# Which of the crystals that contain cadmium reaches a chosen formation energy

We look among 9 crystals that contain cadmium for one whose formation energy equals −0.4152 eV/atom to within 0.0500 eV/atom. Each candidate in turn receives a SevenNet-l3i5 calculation in SevenNet.

Previous calculations provide the mean nearest-neighbour distance of all candidates, and the following table summarizes them.

\begin{tabular}{lr}
\hline
candidate & mean nearest-neighbour distance (Å) \\
\hline
MgCd2Se3 (P3m1) & 2.6491 \\
ZnCdSeS (P3m1) & 2.4890 \\
MgZn2CdSn2O8 (C2/m) & 2.0492 \\
Cd2SiO4 (Pbam) & 1.9653 \\
ZnCd3Sn2O8 (Pm) & 2.1300 \\
CdRh2O4 (spinel) & 2.1006 \\
CdCoSi2As2 (R3m) & 2.4452 \\
Sc3AlCd2O8 (R-3m) & 2.0550 \\
LaCdCuAu (F-43m) & 3.0652 \\
\hline
\end{tabular}

Earlier calculations on crystals that contain cadmium reveal a trend: the crystals with a larger mean nearest-neighbour distance mostly show a higher formation energy as well. The search follows this trend.

The first candidate is ZnCdSeS, and its formation energy comes out as −0.6807 eV/atom. This result is too low, so we turn to a crystal with a larger mean nearest-neighbour distance: MgCd2Se3, whose mean nearest-neighbour distance is 2.6491 Å. It gives −0.8264 eV/atom. The rule of thumb fails for MgCd2Se3, whose result lies further from the target. The mean nearest-neighbour distance therefore does not determine everything, and we carry on. We are below the target and move to LaCdCuAu, whose mean nearest-neighbour distance of 3.0652 Å is larger. This gives −0.4272 eV/atom. This crystal matches the target −0.4152 eV/atom and ends the search after three runs.